# Finding the biaxial strain in the (0001) plane that gives Ti2CN (R-3m) its wanted mean nearest-neighbour distance

The aim is to find the biaxial strain in the (0001) plane at which Ti2CN (R-3m) attains a mean nearest-neighbour distance of 2.150 Å, to within 0.002 Å. Calculations with PET-OMAD-S in UPET provide the answer. Runs are available at 0, +1, +2 and +3 % and at no other settings.

At 0 %, the first calculation yields 2.119 Å. The search now has a value that is too low. Because stretching a crystal usually moves its atoms apart, it turns to +1 %, and this run produces 2.129 Å. A straight line through the last two runs reaches the target at about +3.1 %. The nearest available setting is +3 %, and it gives 2.150 Å. With this result inside the tolerance, the search concludes.